Search for the biaxial strain in the (100) plane that yields a specified density in In2AsP (Pm)

For In2AsP (Pm), the biaxial strain in the (100) plane is sought at which a density of 5.05 g/cm³ is obtained, with a tolerance of 0.01 g/cm³. All runs were carried out with r2SCAN in VASP. The set of settings for which runs are possible is limited to 0, +0.5, +1 and +1.5 %.

A first run at +0.5 % gives 5.11 g/cm³.

Because stretching a crystal usually lowers its density, and the current value is too high, the search was moved to +1 %. There, 5.08 g/cm³ was obtained.

Assuming a linear dependence between the last two points, the target would be reached at about +1.50 %. At +1.5 %, the nearest setting available, 5.05 g/cm³ is obtained.

The target value, 5.05 g/cm³, is thus reached within the tolerance, and the search was stopped.